Among 10 films with (010) faces that contain carbon, one with a work function of 3.809 eV within 0.040 eV is the goal. We compute the work function candidate by candidate with r2SCAN in VASP.

The following table reports the mean nearest-neighbour distance of each candidate as known from earlier calculations.

```json
[
  {"candidate": "HfTiC(010)", "crystal structure": "Cmmm", "film": "15.3 Å", "mean nearest-neighbour distance (Å)": 2.170},
  {"candidate": "Ti2CN(010)", "crystal structure": "Cmmm", "film": "10.6 Å", "mean nearest-neighbour distance (Å)": 2.072},
  {"candidate": "HfNb2MoC4(010)", "crystal structure": "C2/m", "film": "6.3 Å", "mean nearest-neighbour distance (Å)": 2.085},
  {"candidate": "Ti2NbCN2(010)", "crystal structure": "Imm2", "film": "8.6 Å", "mean nearest-neighbour distance (Å)": 2.056},
  {"candidate": "HfTaNbC3(010)", "crystal structure": "Imm2", "film": "4.5 Å", "mean nearest-neighbour distance (Å)": 2.166},
  {"candidate": "Ta3CN2(010)", "crystal structure": "Amm2", "film": "4.5 Å", "mean nearest-neighbour distance (Å)": 2.003},
  {"candidate": "Zr2NbCN2(010)", "crystal structure": "Imm2", "film": "4.5 Å", "mean nearest-neighbour distance (Å)": 2.178},
  {"candidate": "Hf4CN3(010)", "crystal structure": "C2/m", "film": "6.4 Å", "mean nearest-neighbour distance (Å)": 2.136},
  {"candidate": "ZrNb2CN2(010)", "crystal structure": "Immm", "film": "6.7 Å", "mean nearest-neighbour distance (Å)": 2.167},
  {"candidate": "Nb2CrCN2(010)", "crystal structure": "Imm2", "film": "6.5 Å", "mean nearest-neighbour distance (Å)": 2.095}
]
```

The choice follows a trend from earlier results for films with (010) faces that contain carbon: those with a larger mean nearest-neighbour distance mostly have a smaller work function.

First in line is Ta3CN2(010), with a calculated work function of 4.597 eV. Since the value is too high, the search moves to HfNb2MoC4(010), whose mean nearest-neighbour distance is larger at 2.085 Å. Its result is 3.862 eV. The last two results, joined by a straight line, reach the target at a mean nearest-neighbour distance of about 2.091 Å. Next comes Nb2CrCN2(010), the closest left at 2.095 Å, which gives 3.405 eV. This search ends without success. Judging by the guiding rule and the results to date, the wanted crystal should show a mean nearest-neighbour distance from 2.085 Å to 2.095 Å. The candidates not yet tried all lie outside that interval. The closest value comes from HfNb2MoC4(010): 3.862 eV.